**Search over biaxial strain in the (001) plane for a target minimum direct gap of CaLi4N2 (I4_1/amd)**

The question addressed is at which biaxial strain in the (001) plane the minimum direct gap of CaLi4N2 (I4_1/amd) reaches 1.71 eV, within 0.01 eV. This is answered by PBE+D3(BJ) calculations in SIESTA. Runs are possible at -2.4, -1.2, 0, +1.2 and +2.4 % and at no other settings.

A first run was made at +2.4 %, giving 1.49 eV. The first run was made at an end of the available range, and the value obtained was too low. Only settings on one side therefore remain, and +1.2 % is used next. A value of 1.54 eV is obtained. The linear estimate based on the last two runs is about -2.9 %. Since -2.4 % is the nearest available setting, it was chosen, giving 1.71 eV. The result lies within the tolerance of the target, and no further runs are made. In total, three runs were required.

A summary of all runs is given below, arranged in the order of their execution.

| strain (%) | minimum direct gap (eV) |
|---|---|
| 2.4 | 1.49 |
| 1.2 | 1.54 |
| -2.4 | 1.71 |